One candidate at a time, the elastic constant C11 is calculated with PBE+D3(BJ) in CP2K until one of 11 crystals of three elements gives 521.49 GPa within 8.00 GPa.

Candidates and their mean nearest-neighbour distance from prior calculations:

```
candidate              mean nearest-neighbour distance (Å)
Al2SbAs (R3m)                                         2.52
MgAuSn (half-Heusler)                                 2.80
LiZnAs (half-Heusler)                                 2.54
B2PN (P-4m2)                                          1.73
Ca2LiTl (Heusler)                                     3.29
InAlSb2 (P-4m2)                                       2.72
AlInS3 (P6_3/mmc)                                     2.42
Bi2SeO2 (I4/mmm)                                      2.54
GaInSb2 (R3m)                                         2.72
Ca2LiIn (Heusler)                                     3.30
ZnSnO3 (R32)                                          2.05
```

For crystals of three elements, mean nearest-neighbour distance and elastic constant C11 have mostly moved in opposite directions in earlier results: a larger mean nearest-neighbour distance, a lower elastic constant C11. Candidates are picked accordingly.

1. Starting with LiZnAs, the elastic constant C11 comes out as 110.59 GPa.
2. Being below the target, this result points to a crystal with a smaller mean nearest-neighbour distance. B2PN, whose mean nearest-neighbour distance is 1.73 Å, gives 518.06 GPa.

That matches the target within tolerance. The search ends with this crystal.